Goal: find the share of N replaced by C at which the lattice parameter a of Ti3NbN4 (Cmmm) reaches 6.0745 Å, within 0.0010 Å. Calculations with r2SCAN in VASP 6.6.1 are used to answer this. We can run at 0, 6.25, 12.5 and 25 %, with nothing in between.

A first run is made at 25 % and gives 6.1029 Å.

With the starting run at the edge of the range and its value too high, all remaining candidates lie on one side. Result for 6.25 %: 6.0858 Å.

The value moved toward the target without reaching it. A run further along, at 0 %, returns 6.0744 Å.

Close enough to 6.0745 Å. Done after three runs.